The goal is a minimum direct gap of 0.44 eV for CdSnPb2Se4 (R3m), give or take 0.01 eV. The question is what strain along [0001] under uniaxial stress gets there. We use SCAN calculations in VASP 6.6.1 to find out. The atom positions and cell shapes come from an earlier relaxation with HSE06. Runs were possible at a fixed set of settings only. These were -1.6, -0.8, 0, +0.8 and +1.6 %.

The search begins at 0 %, with a result of 0.49 eV. The result is above the target. We need a second point to learn the direction. At -1.6 %, we get 0.44 eV. This is close enough to the target of 0.44 eV. The search stops after two runs.